Which of 12 crystals that contain arsenic has an effective electron mass of 0.721 mₑ, within 0.040 mₑ? The effective electron mass is calculated for one candidate at a time with GLLB-SC in GPAW. Relaxation of the crystal structures had been carried out earlier, with r2SCAN.

The band gap of each candidate is known from earlier calculations and is listed in the following table.

```
candidate	structure	band gap (eV)
B3As2N	Imm2	0.4
GaAlAs2	R3m	1.6
Tl3AsSeS2	Cm	2.1
CaAs2C	R-3m	1.1
Ba3AsPO8	R3m	7.7
Tl2SnAs2S6	P-3	2.0
Tl3AsSe3	R3m	1.7
KHf2AsO6	Amm2	6.1
BAs	zinc blende	1.7
Ga3As2P	Cc	1.6
BaAsH	R3m	1.8
Ga3AlAs4	P3m1	1.2
```

Earlier results for crystals that contain arsenic show that those with a larger band gap mostly have a larger effective electron mass. This tendency guides the choice among the candidates.

For Tl2SnAs2S6, the first candidate, the effective electron mass comes out as 0.413 mₑ.

The value falls short of the target, so we turn to a larger band gap and calculate Tl3AsSeS2 (2.1 eV), which yields 0.742 mₑ.

This crystal matches the target of 0.721 mₑ within the tolerance and is the one that was looked for.